The task is to find the strain along [001] under uniaxial stress at which the volume per atom of MgAu (CsCl type) reaches 18.138 Å³, within 0.004 Å³. Each run is a PBE calculation in Quantum ESPRESSO 7.5. Runs are available only at the following settings: 0, +1.2, +2.4 and +3.6 %.

At 0 %, the first run yields 18.052 Å³. The current value is too low. Since stretching a crystal usually gives it more volume, the next run uses +1.2 %, which gives 18.086 Å³.

The last step went the right way but not far enough. The next run goes further, to +2.4 %, and gives 18.135 Å³. The target of 18.138 Å³ is met within the tolerance after three runs.